At which biaxial strain in the (100) plane does the density of HC4BrN (P-1) reach 2.469 g/cm³, within 0.005 g/cm³? We answer this with r2SCAN+D4 calculations in the unnamed code. Our choice is restricted to 0, +1.2, +2.4 and +3.6 %, because these are the only settings at which a run can be done.

The first run, at +2.4 %, gives 2.432 g/cm³. The current value is too low, and since stretching a crystal usually lowers its density, we choose +1.2 % for the next run. It yields 2.468 g/cm³. That is within the tolerance, and the search ends here.